### Finding the strain along [11-20] under uniaxial stress that gives Si5Sn7 (P3m1) its target volume per atom

The question for Si5Sn7 (P3m1) is at which strain along [11-20] under uniaxial stress its volume per atom reaches 28.06 Å³, within 0.03 Å³. We answer it with PBEsol calculations in VASP 6.6.1. For this study, runs are limited to -2.4, -1.2, 0, +1.2 and +2.4 %, with nothing in between.

First up is 0 %, giving 27.96 Å³. So far the result is too low. We know that stretching a crystal usually gives it more volume, so that points to +2.4 % as the next setting. It gives 28.21 Å³.

A linear estimate from the last two points puts the target near +1.0 %, so we run the closest setting, +1.2 %, and get 28.08 Å³. That is inside the tolerance, so the search stops here after three runs.